Searching crystals of space group R3m that contain tin for a chosen mean nearest-neighbour distance

The target is a mean nearest-neighbour distance of 2.63 Å, with a tolerance of 0.03 Å. There are 10 crystals of space group R3m that contain tin to choose from. We calculate them one at a time, with MACE-MPA-0 in MACE.

Here are the candidates with their mean atomic mass. These values are known in advance.

```
candidate   mean atomic mass (u)
MgSnSb2                       97
Sn4Te3S5                      85
SiGe6Sn3                      82
NiCuAgSn                      87
Si7Ge7SnC                     52
InAu2Sn2Pb                   159
Hf2NiPtSn2                   141
SiSn2C                        69
ZrRuSnPbO6                    61
TiGeSn2O8                     40
```

Earlier results for crystals of space group R3m that contain tin show a trend. Those with a higher mean atomic mass mostly have a larger mean nearest-neighbour distance. We use this to guide our choice.

First we calculate InAu2Sn2Pb. The result is 2.92 Å.

The value lies above the target. The next candidate should have a lower mean atomic mass. Hf2NiPtSn2 has 141 u, and it gives 2.65 Å.

So this crystal matches the target of 2.63 Å. We can stop the search now.